In this part we want to find the biaxial strain in the (001) plane at which the density of Mg2C3 (Pnnm) reaches 2.240 g/cm³, within 0.005 g/cm³. To answer this we ran calculations with rSCAN in VASP. The calculations could be done at -2, -1, 0, +1 and +2 % only.

The run at 0 % comes out at 2.267 g/cm³. Since stretching a crystal usually lowers its density and our value was too high, it made sense to try +2 % next. That run gave 2.211 g/cm³. Following a straight line through the two latest points, the target should be at roughly +1.0 %. At +1 %, the closest setting available, we get 2.240 g/cm³. This is close enough to 2.240 g/cm³, and we are done after three runs.